The task is to find which of 8 crystals that contain bismuth has a band gap of 5.3 eV, within 0.2 eV. We calculate the band gap one candidate at a time with HSE06 in the unnamed code. The structures are relaxed with PBEsol first and then used as they are.

We have the mean atomic mass for all candidates in advance, as listed here.

```json
[
  {"candidate": "Ba2TaBiO6", "structure": "P4/mmm", "mean atomic mass (u)": 76.1},
  {"candidate": "Ba2TaBiO6", "structure": "C2/m", "mean atomic mass (u)": 76.1},
  {"candidate": "B3BiO6", "structure": "C2", "mean atomic mass (u)": 33.7},
  {"candidate": "Ti3Bi", "structure": "P6_3/mmc", "mean atomic mass (u)": 88.1},
  {"candidate": "AuBiS2", "structure": "P-6m2", "mean atomic mass (u)": 117.5},
  {"candidate": "BiSbP2O8", "structure": "Pm", "mean atomic mass (u)": 43.4},
  {"candidate": "SrBiBrO2", "structure": "Cmcm", "mean atomic mass (u)": 81.7},
  {"candidate": "ScFeBi2O6", "structure": "R3", "mean atomic mass (u)": 61.5}
]
```

The choice draws on earlier results for crystals that contain bismuth: where the mean atomic mass is higher, the band gap is mostly smaller. We start with Ba2TaBiO6 (P4/mmm), which gives 0.0 eV. Too low. The next choice is B3BiO6, with a lower mean atomic mass of 33.7 u, and it returns 5.3 eV. The result lies within the tolerance, so this is the crystal we look for, found after two runs.